Screening crystals of space group Cm by minimum optical phonon frequency

Which of 12 crystals of space group Cm has a minimum optical phonon frequency of 70.68 cm⁻¹, within 2.00 cm⁻¹? You calculate the minimum optical phonon frequency for one candidate at a time with SevenNet-0 in SevenNet 0.13.0.

The following table shows, for each candidate, the bulk modulus that earlier calculations report.

| candidate | bulk modulus (GPa) |
|---|---|
| Zn5HgTe6 | 41 |
| ScAlGa2O6 | 155 |
| Al3Ga2P4N | 89 |
| HfTiNb2Si8 | 144 |
| CoNi2PtSi8 | 154 |
| Sn4Se3S5 | 29 |
| TaNb2Al7Co2 | 157 |
| Ga4P3F3 | 47 |
| Ni3Sn2Bi2 | 84 |
| Al2Se2S | 27 |
| Hf2Ti3NbN6 | 277 |
| Ta5CrSi3C3 | 214 |

Past results for crystals of space group Cm guide the search. In these crystals a higher bulk modulus mostly means a higher minimum optical phonon frequency. You start with Zn5HgTe6, which gives 34.81 cm⁻¹. That is too low, so the next candidate has a higher bulk modulus: TaNb2Al7Co2, with 157 GPa. It gives 69.91 cm⁻¹. The value is close enough to 70.68 cm⁻¹, so this crystal is the answer.